Among 13 crystals of space group Pc, we seek one with a band gap of 4.159 eV within 0.100 eV. The band gap is calculated for one candidate at a time with PBEsol in CP2K.

Earlier calculations provide the mean nearest-neighbour distance for every candidate, as summarised in the following table.

```
candidate     mean nearest-neighbour distance (Å)
Li2Ga2SO3                                  1.9513
ZrHfSe4                                    2.6706
KH2Br2ClO                                  1.8285
ZrSnS4                                     2.5771
SiGeO4                                     1.6787
Bi4SeS                                     2.8508
TiSnS4                                     2.4705
KH2BrCl2O                                  1.7783
TaNbP2                                     2.5185
Cd2Pb2TeSe2S                               2.8034
HfVS4                                      2.3346
KH2Br3O                                    1.8872
HfSnS4                                     2.5594
```

Among crystals of space group Pc, previous calculations indicate that a larger mean nearest-neighbour distance generally accompanies a smaller band gap, and the selection is made accordingly.

Calculation of the band gap of TaNbP2, the first candidate, gives 0.000 eV. The result being too low, the search proceeds to SiGeO4, whose mean nearest-neighbour distance of 1.6787 Å is smaller. It returns 4.158 eV. This crystal is therefore the one sought, and the search ends after two runs.